Finding which of the 12 films that contain silicon has a minimum direct gap of 4.2 eV, within 0.1 eV, meant calculating the candidates one after the other, which I did with r2SCAN in the unnamed code. Earlier calculations give the mean nearest-neighbour distance for every candidate, and I have collected these in the following table.

| candidate | crystal structure | film | mean nearest-neighbour distance (Å) |
|---|---|---|---|
| Si9Pb(11-20) | R3m | 5.9 Å | 2.327 |
| MgSiP2(110) | I-42d | 8.1 Å | 2.278 |
| SiO2(10-10) | P3_121 | 5.7 Å | 1.579 |
| HfSiC2(11-20) | R3m | 9.8 Å | 1.928 |
| Si3SnF(100) | – | 13 Å, H-capped, F at the surface | 2.120 |
| Sr3SiO(100) | Pnma | 10.6 Å | 2.635 |
| LaTaSiGeO8(100) | I-4m2 | 3.5 Å | 1.765 |
| TiSiO4(100) | Cmmm | 6.3 Å | 1.748 |
| HfSi4C5(100) | I-4 | 7.1 Å | 1.853 |
| SrCu2SiS4(100) | I-42m | 15.3 Å | 2.280 |
| MgSiN2(11-20) | P3m1 | 6.2 Å | 1.755 |
| Cu2SiS3(110) | Cmc2_1 | 10.9 Å | 2.149 |

Since earlier results for films that contain silicon show that a larger mean nearest-neighbour distance mostly comes with a smaller minimum direct gap, I let this guide the choice. To begin with I took Si9Pb(11-20), which gave 0.3 eV. Being too low, the result pointed to a crystal with a smaller mean nearest-neighbour distance. That was SiO2(10-10), at 1.579 Å, with a result of 4.2 eV. That matches 4.2 eV, so this crystal is the one the search was after.